## Searching crystals of two elements for a chosen minimum direct gap

Which of 9 crystals of two elements has a minimum direct gap of 1.11 eV, within 0.10 eV? We calculate the minimum direct gap with r2SCAN+rVV10 in the unnamed code, one candidate at a time. Here are the candidates with their mean atomic mass, which is known in advance.

```
candidate,structure,mean atomic mass (u)
ZnTe,P6_422,96
InF,rock salt,67
Ge3N4,P6_3/m,39
ZrO2,rutile,41
Nb2O5,Pmmn,38
Tl2O,R-3m,142
MoO3,Pnma,36
Sc2O3,Pna2_1,28
Te2C,Pnma,89
```

For crystals of two elements, a higher mean atomic mass has mostly gone together with a smaller minimum direct gap in earlier results, and this helps us decide which candidate to try. For Tl2O, the first candidate, the calculated minimum direct gap is 0.92 eV. That is too low. Moving to a lower mean atomic mass, we take Te2C, whose mean atomic mass is 89 u. Its result is 1.07 eV. Since this is close enough to 1.11 eV, we have found the crystal and stop here after two runs.